At which pressure does the density of TiO2 (P4_2/mnm) come to 4.278 g/cm³, to within 0.007 g/cm³? We answer this question with PBE calculations in VASP. The admissible settings for a run are 0, 2.5, 5 and 7.5 GPa. No other values can be treated.

Starting at 0 GPa, we obtain 4.139 g/cm³.

We know from physics that pressure raises the density. With the present value too low, the appropriate next setting is 5 GPa, and the calculation there gives 4.237 g/cm³.

A straight line through the last two runs reaches the target at about 7.1 GPa. The nearest available setting is 7.5 GPa, which gives 4.282 g/cm³.

This agrees with the target within the tolerance, and the search concludes.